Among 11 tungsten-doped crystals, one is to be found whose maximum gap near the Fermi level equals 2.58 eV within a tolerance of 0.20 eV. The candidates are calculated one after another, with r2SCAN in the unnamed plane-wave code.

The table below lists the distance to the site's neighbours of the candidates, taken from earlier calculations.

| candidate | crystal structure | defect | mean distance to neighbours (Å) |
|---|---|---|---|
| CaF2 | fluorite | W-doped, cell of 24 atoms | 2.41 |
| MgMoO4 | C2/m | W-doped, cell of 24 atoms | 1.78 |
| GaSb | zinc blende | W-doped, cell of 32 atoms | 2.63 |
| CuInS2 | I-42d | W-doped, cell of 40 atoms | 2.31 |
| CdSiP2 | I-42d | W-doped, cell of 32 atoms | 2.36 |
| PbSb2O6 | P-31m | W-doped, cell of 54 atoms | 1.97 |
| BaMoO4 | I4_1/a | W-doped, cell of 24 atoms | 1.78 |
| MgTaNbO6 | P-42_1m | W-doped, cell of 36 atoms | 1.94 |
| SiC | P6_3mc | W-doped, cell of 32 atoms | 2.03 |
| YVO4 | I4_1/a | W-doped, cell of 24 atoms | 1.79 |
| Sr2ZnMoO6 | I4/m | W-doped, cell of 40 atoms | 1.92 |

Among tungsten-doped crystals, a larger distance to the site's neighbours has mostly been found to go with a smaller maximum gap near the Fermi level. The choice of candidates is guided accordingly.

1. For W-doped BaMoO4, taken first, the maximum gap near the Fermi level comes out as 4.55 eV.
2. This is too high, so a crystal with a larger distance to the site's neighbours is taken next: W-doped SiC, whose distance to the site's neighbours is 2.03 Å. It gives 1.36 eV.
3. A value below the target calls for a crystal with a smaller distance to the site's neighbours. The choice falls on W-doped Sr2ZnMoO6 (1.92 Å), which yields 2.61 eV.

The crystal sought has thus been found, after three runs.